### Matching a wanted ionisation energy within a set of films with (0001) faces

Among 11 films with (0001) faces, we look for one with an ionisation energy of 5.782 eV, to within 0.090 eV. Each candidate is calculated in turn with PBE, using VASP. Before choosing, we list the band gap of each candidate, which earlier calculations have already provided.

```
candidate,crystal structure,film,band gap (eV)
Mg3Zn2O5(0001),–,"11 Å, Zn at the surface",2.0
Rh4Ir2S9(0001),–,"8 Å, Ir at the surface",0.1
LiTaO3(0001),R-3,9.7 Å,4.5
SrCd2P2(0001),P-3m1,7.3 Å,0.7
MgGeO3(0001),R-3,18.6 Å,3.6
Al2O3(0001),R-3c,17.5 Å,4.8
Al2GaBiO6(0001),–,"9 Å, Bi at the surface",3.3
ScAl2N3(0001),P-3m1,12.7 Å,2.6
MgO(0001),P6_3/mmc,6.3 Å,3.3
Ge15As2N18(0001),–,"8 Å, As at the surface",0.9
GeSn(0001),R-3m,"21.5 Å, H-capped",0.0
```

In earlier results for films with (0001) faces, the band gap and the ionisation energy mostly rise together: a larger band gap tends to come with a higher ionisation energy. This informs which candidate we take.

For Ge15As2N18(0001), the first candidate, the ionisation energy is 5.506 eV. That is too low, so we turn to a crystal with a larger band gap: Mg3Zn2O5(0001), whose band gap is 2.0 eV. It gives 5.819 eV. So this is the crystal in question, and no further candidates need to be checked.